## Finding the pressure at which KNaTa2O6 (Amm2) reaches a target lattice parameter c

Which pressure gives KNaTa2O6 (Amm2) a lattice parameter c of 5.535 Å? We accept results within 0.004 Å. The calculations use VASP with PBEsol. Only a fixed set of settings can be used. These are 0, 2.5, 5, 7.5 and 10 GPa.

The first setting is 0 GPa. It gives 5.614 Å. With the value too high, and knowing that pressure usually shortens the lattice parameters, we choose 5 GPa. This run gives 5.571 Å.

A linear estimate puts the target at about 9.2 GPa. We choose the nearest setting, 10 GPa. The run gives 5.532 Å. This meets the target. The search is over after three runs.